### Finding the pressure that sets the minimum optical phonon frequency of ScAlO3 (R3c)

For ScAlO3 (R3c), the pressure is changed until the minimum optical phonon frequency is 225 cm⁻¹, within 1 cm⁻¹. All runs are done with rigid-ion Morse in LAMMPS 22 Jul 2025. Only the values 0, 2, 4 and 6 GPa can be sampled in the calculations.

The first run, at 4 GPa, gives 234 cm⁻¹.

The value is too high. With one run, the direction is not yet known. A second run at 6 GPa gives 242 cm⁻¹.

The last two runs, joined by a straight line, point to about 1.8 GPa. At 2 GPa, the nearest available setting, the result is 225 cm⁻¹.

The value is within the tolerance. No further runs are needed. The search took three runs.